We calculate the minimum direct gap of 11 crystals that contain gallium one by one with rev-vdW-DF2 in VASP until one reaches 2.634 eV within 0.080 eV.

Previous calculations already determine the formation energy for every candidate, which the table summarises.

```
candidate,structure,formation energy (eV/atom)
Ga2TeS,R3m,-0.461
GaB2N3,Cmcm,-0.762
Ga2AsBr,R3m,-0.328
Ga2TeS2,I4_1md,-0.627
Ga3InTe4,P3m1,-0.302
Ga2Ge2O5,P-3m1,-1.344
GaB2N3,C2/m,-0.746
GaInBN3,Cmcm,-0.092
GaBN2,Pmma,-0.505
GaBN2,Aem2,-0.685
Ga2SeS,Cm,-0.585
```

Earlier results for crystals that contain gallium show that those with a higher formation energy mostly have a smaller minimum direct gap. This guides the choice of candidates.

For the first candidate, Ga2AsBr, the calculation yields 1.157 eV. We continue with GaB2N3 (Cmcm), whose formation energy is lower at -0.762 eV/atom, because the last result is too low. This yields 2.588 eV. The result matches the target within the tolerance, which identifies this crystal as the one sought.